This section asks which biaxial strain in the (001) plane gives La4N3F3 (P2/m) a minimum direct gap of 1.34 eV, within 0.01 eV. Each run is an r2SCAN calculation in the unnamed plane-wave code. We can run calculations at -4.5, -3, -1.5 and 0 %, and at no other settings.

The first run, at -4.5 %, gives 1.30 eV. With the first run already at an end of the range and its value too low, there was just one direction left to go. Moving that way to -1.5 % gave 1.44 eV. From a linear estimate based on the last two runs, the target lies at about -3.6 %. Running at -3 %, the nearest available setting, yields 1.37 eV. Between -4.5 % and -3 %, which sit next to each other among the available settings, the result crosses the target of 1.34 eV. Neither one falls within the tolerance, though, so the search stops without a match. -3 % comes closest with 1.37 eV, and a straight line between the two would hit the target near -3.6 %.